The question is at which share of Ga replaced by Al the volume per atom of GaInN2 (Cm) reaches 13.6 Å³, within 0.1 Å³. I answer it with PBE calculations in VASP. The available runs cover 0, 33.3, 66.7 and 100 %, with nothing in between.

My first run is at 100 %. It gives 13.1 Å³. A value below the target came from the very first run, which used an extreme setting. Only the settings on the opposite side are left, and 33.3 % is tried next, giving 13.6 Å³. This lies within the tolerance, so I stop the search.